The task is to find the biaxial strain in the (001) plane that brings the density of MgPb2TeO6 (Fm-3m) to 8.31 g/cm³, within 0.01 g/cm³. Calculations with PBE in VASP 6.6.1 answer it. We restrict the search to -0.5, 0, +0.5 and +1 %, since the setup allows runs at these settings only.

At 0 %, the first calculation yields 8.36 g/cm³. The result so far is too high. Since stretching a crystal usually lowers its density, the search moves to +0.5 %, which gives 8.31 g/cm³. This lies within the tolerance, and the search closes after two runs.